A crystal with a density of 4.8 g/cm³, within 0.2 g/cm³, is sought among 8 crystals that contain strontium. One candidate at a time is calculated with SCAN in GPAW.

The candidates and their known mean atomic masses are listed below.

| candidate | mean atomic mass (u) |
|---|---|
| Sr2HfRuO6 (I4/m) | 55.1 |
| Sr2CdHg (Heusler) | 122.1 |
| SrHg2 (P6/mmm) | 162.9 |
| NaSrP (half-Heusler) | 47.2 |
| LiSrH3 (cubic perovskite) | 19.5 |
| SrTiO3 (R3m) | 36.7 |
| SrIn2 (P6/mmm) | 105.8 |
| SrGa2 (P6/mmm) | 75.7 |

Earlier results are available for crystals that contain strontium. They show that the density mostly rises with the mean atomic mass, so a higher mean atomic mass points to a higher density. This guides the selection.

The first calculation, for SrHg2, gives 9.6 g/cm³. This result is too high, so the next candidate should have a lower mean atomic mass. It is NaSrP, with a mean atomic mass of 47.2 u, and gives 2.7 g/cm³. A linear estimate gives a mean atomic mass of about 82.4 u. Among the remaining candidates, SrGa2 comes closest at 75.7 u. It gives 4.9 g/cm³. This value is within the tolerance. The search ends with this crystal, after three runs.